A crystal with a target volume per atom from a set of crystals of three elements

We screen 13 crystals of three elements for a volume per atom of 19.62 Å³, within 0.80 Å³, calculating one candidate after another with PBE in VASP. Known values of the mean atomic mass for the candidates:

```
candidate	mean atomic mass (u)
InBSe2 (P-3m1)	70.89
CsCdCl2 (P4/mmm)	79.06
ScTi3N3 (P4/mmm)	32.94
ZrNb2N3 (P3m1)	53.18
SmHfW (P-6m2)	170.90
Sc3BP2 (P-3m1)	34.60
Co2RuSi3 (P4/mmm)	50.53
GaAg3S2 (P6/mmm)	76.24
Cs2ZnH4 (Pnma)	47.89
Ge2BiO2 (I4/mmm)	77.25
PtSi4Ge (P6/mmm)	63.34
Zr2BN3 (P6/mmm)	39.21
Sc2SiS (P6/mmm)	37.51
```

In crystals of three elements, earlier results link a higher mean atomic mass mostly to a larger volume per atom. This trend guides which candidate comes next.

The search begins with ZrNb2N3, at 14.09 Å³. The value is below the target. A candidate with a higher mean atomic mass, CsCdCl2 at 79.06 u, gives 30.65 Å³. By a straight line through the two latest results, the target lies near a mean atomic mass of 61.82 u. PtSi4Ge, at 63.34 u, is nearest and gives 16.24 Å³. Linear estimation from the last two results suggests a mean atomic mass near 67.03 u. Among the remaining crystals, InBSe2 with 70.89 u is closest and gives 19.55 Å³. With the target of 19.62 Å³ met within tolerance, this crystal ends the search. In total, four runs were made.